The task is to find, among 8 crystals of space group Imm2 that contain selenium, one with a formation energy of -0.8163 eV/atom (within 0.0090 eV/atom). Candidates are calculated one by one using r2SCAN+rVV10 in VASP 6.6.1.

Already known for all candidates is the mean atomic mass, listed below.

| candidate | mean atomic mass (u) |
|---|---|
| TaMo3Se8 | 91.7 |
| WMoSn2Se8 | 95.7 |
| ReMo3Se8 | 92.2 |
| TiMo3Se8 | 80.6 |
| WMo3Se8 | 92.0 |
| VMo3Se8 | 80.9 |
| Nb2WMoSe8 | 91.4 |
| Ta2WMoSe8 | 106.1 |

Earlier results for crystals of space group Imm2 that contain selenium show that those with a higher mean atomic mass mostly have a higher formation energy. We use this to choose the next candidate. The search opens with TaMo3Se8, whose formation energy is -0.7863 eV/atom. The last result sits above the target. Next comes VMo3Se8, with its lower mean atomic mass of 80.9 u, and it gives -0.7524 eV/atom. Against the rule of thumb, VMo3Se8 ends up further from the target. The mean atomic mass is not the only thing that matters here. Since the result is too high, we turn to TiMo3Se8, which has a lower mean atomic mass (80.6 u). It gives -0.8163 eV/atom. This is the crystal we were looking for, so the search stops here.